### Which biaxial strain in the (0001) plane gives Al2PN (P3m1) the wanted strain normal to the plane

I looked for the biaxial strain in the (0001) plane at which the strain normal to the plane of Al2PN (P3m1) comes to 0.310 %, within 0.050 %, using LDA in CP2K. Settings other than -1, -0.5, +0.5 and +1 % cannot be run.

The first run, at +1 %, gives -0.561 %.

The value so far is too low. Since a crystal that is stretched in a plane usually gets thinner across it, the next run was +0.5 %, which gave -0.300 %.

A linear estimate through the last two runs gives about -0.67 %. -0.5 % is the nearest setting there, with 0.291 %.

This lies within the tolerance of the target, which ends the search.